# Screening crystals that contain indium by elastic constant C12

Among 11 crystals that contain indium I want to find one with an elastic constant C12 of 33.0 GPa, within 1.0 GPa. The elastic constant C12 is computed with PBE+D3(BJ) in CP2K for one candidate after another.

For each candidate the volume per atom is already available from earlier calculations. I list them here.

| candidate | volume per atom (Å³) |
|---|---|
| GaInO3 (P6_3/mmc) | 12.0 |
| Al2GaInP4 (R3m) | 21.6 |
| GaInSb2 (R3m) | 32.4 |
| InBi (zinc blende) | 39.0 |
| AlInAs2 (P-4m2) | 25.6 |
| InAlN2 (P-4m2) | 12.9 |
| Na2InSn (P6_3/mmc) | 28.5 |
| InP (zinc blende) | 25.8 |
| InAs (zinc blende) | 28.8 |
| InSb (zinc blende) | 35.5 |
| In2SeS (R3m) | 27.8 |

For crystals that contain indium, I know from earlier results that the elastic constant C12 mostly falls as the volume per atom rises. Where I need a lower elastic constant C12, I pick a candidate whose volume per atom is larger. Starting with Na2InSn, I get 52.2 GPa. The result is too high. The next candidate should have a larger volume per atom, so I take InSb, with 35.5 Å³, and obtain 32.6 GPa. The result lies within the tolerance of the target, which makes this the crystal I wanted.